## Films that contain barium: finding a crystal by its electron affinity

Here the target is an electron affinity of 0.7 eV, within 0.1 eV. There are 9 films that contain barium to choose from. We work through them one at a time with revTPSS in VASP. The calculations used structures already relaxed with a different method, PBEsol. The table shows the band gap for every candidate, taken from earlier calculations.

```
candidate	crystal structure	film	band gap (eV)
BaPbTe2(110)	–	10 Å, Pb at the surface	0.884
BaTe(110)	–	10 Å, Ba at the surface	1.587
Ba2HfO4(001)	I4/mmm	20.0 Å	3.013
BaCdTe2(110)	–	10 Å, Cd at the surface	0.484
Ba2Mn2Se2OF2(100)	I4/mmm	4.2 Å	0.813
BaHCl(100)	P4/nmm	10.9 Å	3.724
BaZnSO(100)	Cmcm	3.9 Å	2.901
Ba2ZnO3(001)	C2/c	18.7 Å	2.636
BaSrTe2(110)	–	10 Å, Sr at the surface	1.687
```

Earlier work on films that contain barium helps here. In those crystals, the electron affinity mostly falls as the band gap rises. So we pick candidates accordingly.

Our first choice is Ba2Mn2Se2OF2(100). The calculation gives 3.3 eV. That is too high. So we pick a crystal with a larger band gap: Ba2ZnO3(001), whose band gap is 2.636 eV. It gives 1.4 eV. The last two results, joined by a straight line, point to a band gap of roughly 3.308 eV. Next: Ba2HfO4(001) (3.013 eV), result 0.7 eV. That matches 0.7 eV. The search ends after three runs.